## On the biaxial strain in the (0001) plane needed for a given effective hole mass in Mo4Se7S (P3m1)

The question here is the biaxial strain in the (0001) plane at which Mo4Se7S (P3m1) attains an effective hole mass of 1.17 mₑ, within 0.02 mₑ, and it is answered by calculations with PBE+D3(BJ) in VASP. Runs could be performed at -1.6, -0.8, 0, +0.8 and +1.6 % and at no other settings.

At 0 %, the first run yields 1.07 mₑ. Since the value is too low and a single run gives no direction, a second one follows at +0.8 %, yielding 0.99 mₑ. A straight line through the last two runs reaches the target at about -1.00 %. The nearest available setting is -0.8 %, which gives 1.18 mₑ. That result is within the tolerance, and no further runs were needed.